Question: what share of N replaced by P gives AlN (single layer) a mean nearest-neighbour distance of 1.8886 Å, within 0.0200 Å? The runs below use SevenNet-0 as implemented in SevenNet. The settings I can compute are limited to 0, 25, 50, 75 and 100 %.

Starting at 100 %, I get 2.2591 Å. My first run used the setting at one end of the range, and its result came out too high. That leaves only settings on one side, so I ran 50 % next, which gives 1.9304 Å. Right direction, but too short a step. I continue to 25 % and get 1.8863 Å. The value is close enough to 1.8886 Å, so I end the search after three runs.